This search looks for the strain along [010] under uniaxial stress that brings the mean nearest-neighbour distance of Al2Ru (Fddd) to 2.5824 Å (tolerance 0.0005 Å). Calculations use MACE-MPA-0 in MACE 0.3.16. The available settings are limited to -1.5, -0.75, 0, +0.75 and +1.5 %, and the answer must be sought among these.

Starting point 0 %, result 2.5797 Å. That falls short, but one run isn't enough to pick a direction. At -1.5 % we get 2.5846 Å.

Going by a linear estimate, about -0.83 %. The nearest setting is -0.75 %, giving 2.5821 Å. That is within the tolerance, so the search stops here after three runs.